### Screening crystals that contain gallium by band gap

Out of 11 crystals that contain gallium, we want one whose band gap comes to 0.672 eV, with a tolerance of 0.070 eV. The band gap is computed with WC in SIESTA, one candidate after another. The geometries come from an earlier relaxation with r2SCAN. Before starting, here is the mean atomic mass of every candidate, taken as known.

| candidate | structure | mean atomic mass (u) |
|---|---|---|
| Ga3AlAs4 | P-43m | 67.0 |
| AlGaCu10Hg4 | Cmmm | 95.9 |
| Al3GaCu4O8 | C2/m | 33.3 |
| Ga2AsN | P-4m2 | 57.1 |
| ScGaN2 | C2/m | 35.7 |
| Ti2GaPt2Sb | I-42d | 112.9 |
| Sc3AlGaN5 | I4mm | 30.2 |
| AlGa2As3 | P3m1 | 65.2 |
| Ga6AsN5 | P31m | 46.9 |
| GaInSe3 | P6_3/mmc | 84.3 |
| Al3GaB2N6 | P3m1 | 21.4 |

Among crystals that contain gallium, a higher mean atomic mass mostly goes with a smaller band gap, according to earlier results. That helps us decide which candidate to try.

We start with Al3GaB2N6, which gives 3.743 eV. Too high. We pick Ti2GaPt2Sb, whose mean atomic mass is higher at 112.9 u, and obtain 0.710 eV. This is the one we were looking for, found after two runs.